At which pressure does the mean nearest-neighbour distance of GeSn2C (P-4m2) reach 2.3508 Å, within 0.0040 Å? Calculations with r2SCAN in the unnamed plane-wave code answer this. Settings other than 0, 2, 4 and 6 GPa are not available.

Starting at 0 GPa gives 2.3622 Å.

The value so far is too high. Since pressure usually brings the atoms closer together, the next setting is 2 GPa, which gives 2.3433 Å.

The search ends without a match. Settings 0 GPa and 2 GPa are neighbours whose results bracket 2.3508 Å, yet both fall outside the tolerance. Closest is 2 GPa, at 2.3433 Å, and a straight line between the two results meets the target near 1.2 GPa.